The density of states near the Fermi level of 15 films with (010) faces is calculated one candidate at a time, with LDA in CP2K, until one comes within 0.040 states/eV per atom of 0.219 states/eV per atom.

The candidates and their mean nearest-neighbour distances, taken from earlier calculations, are as follows.

| candidate | crystal structure | film | mean nearest-neighbour distance (Å) |
|---|---|---|---|
| ZrNiSi2(010) | Pmn2_1 | 11.3 Å | 2.395 |
| Si2Ge2SnC(010) | Imm2 | 5.8 Å | 2.203 |
| TiSi2(010) | Fddd | 6.2 Å | 2.486 |
| CoNi3Si2(010) | P2_1/m | 3.7 Å | 2.287 |
| ScTiN2(010) | Pmmn | 8.8 Å | 2.068 |
| Ag3CO3(010) | – | 9 Å, C at the surface | 1.782 |
| TiMo2S4(010) | C2/m | 4.7 Å | 2.316 |
| Cu2GeSe3(010) | Imm2 | 11.7 Å | 2.321 |
| VNi2(010) | Immm | 8.8 Å | 2.435 |
| Ag3SO3(010) | – | 9 Å, S at the surface | 2.068 |
| Ag3O4(010) | – | 9 Å, O at the surface | 2.002 |
| ZrGe(010) | Pnma | 7.9 Å | 2.600 |
| VCrAs2(010) | Pmc2_1 | 12.3 Å | 2.342 |
| ZrTiSi2(010) | P2_1/m | 7.4 Å | 2.472 |
| ZrTe(010) | Pnma | 3.7 Å | 2.859 |

The choice was guided by a trend found in earlier results for films with (010) faces: where the mean nearest-neighbour distance is larger, the density of states near the Fermi level is mostly higher as well.

The search begins with TiMo2S4(010), which gives 0.448 states/eV per atom.

This result is too high, so a crystal with a smaller mean nearest-neighbour distance is taken next: ScTiN2(010), with 2.068 Å. It gives 0.196 states/eV per atom.

This crystal is therefore the one sought.